**The biaxial strain in the (001) plane at which Si3GeO8 (C2) reaches a chosen minimum direct gap**

The task is to find the biaxial strain in the (001) plane at which Si3GeO8 (C2) has a minimum direct gap of 4.602 eV, to within 0.004 eV. The minimum direct gap is calculated with PBE+D3(BJ) in VASP. The geometry of each crystal was taken from a previous relaxation with PBEsol. Calculations can only be carried out at the following settings: -2, -1, 0, +1 and +2 %.

The first run, at 0 %, gives 4.624 eV. The value is above the target. With only one run, the direction is not yet known, so we try -1 % as well and obtain 4.643 eV. The linear estimate from the last two runs is about +1.2 %. The closest setting we can use is +1 %, and there the result is 4.600 eV. This is within the tolerance of the target, so the search ends here.